Using VASP with PBEsol, we determined which share of Zr replaced by Hf brings the product of resistivity and mean free path of ZrC (rock salt) to 30.70 ×10⁻¹⁶ Ω m², allowing a deviation of 0.02 ×10⁻¹⁶ Ω m². Runs are available at 0, 33.3, 66.7 and 100 % and at no other settings.

The initial setting of 0 % results in 30.78 ×10⁻¹⁶ Ω m². Since the first run was made at an extreme setting and the value obtained was too high, the remaining settings all lie on one side. Of these, 33.3 % is the next, and it gives 30.66 ×10⁻¹⁶ Ω m². Settings 0 % and 33.3 % are adjacent among those available, and the target of 30.70 ×10⁻¹⁶ Ω m² lies between their results, yet neither result falls within the tolerance. The closer of the two is 33.3 %, with 30.66 ×10⁻¹⁶ Ω m². A linear interpolation between the two results reaches the target at about 22 %.